Task: find the share of As replaced by P at which the density of InAs (zinc blende) reaches 5.02 g/cm³, within 0.04 g/cm³. Each run calculates the density with PET-MAD-S 1.6 in UPET. Runs are possible only at 0, 25, 50, 75 and 100 %.

A first run at 0 % yields 5.54 g/cm³.
The value from the first run, made at an end of the range, is too high. The settings left all lie on one side. The next run uses 25 % and yields 5.35 g/cm³.
Drawing a straight line through the last two runs puts the target at about 68 %. The run at 75 %, nearest to it, gives 4.93 g/cm³.
Since the results at 25 % and 75 % bracket the target, 50 % is tried next and gives 5.15 g/cm³.
Neither of the neighbouring settings 50 % and 75 % gives a result within the tolerance, although 5.02 g/cm³ lies between their results. The nearer result is that of 75 %, 4.93 g/cm³. The target would be reached at about 65 % on a straight line between them.